### TlBiS2 (R-3m): minimum direct gap against pressure

Runs with r2SCAN in GPAW are used to find the pressure at which TlBiS2 (R-3m) reaches a minimum direct gap of 0.49 eV. A deviation of up to 0.01 eV is accepted. We can run at 0, 0.5, 1, 1.5 and 2 GPa. No other settings are possible.

The search begins with a run at 0 GPa, which gives 0.66 eV. The first run at an extreme setting gave a value that was too high. This leaves settings on one side only. We therefore try 1 GPa. The result is 0.57 eV. A straight line through the two latest points suggests 1.89 GPa. Running at 2 GPa, as close as the settings allow, gives 0.49 eV. This result meets the target. The search stops after three runs.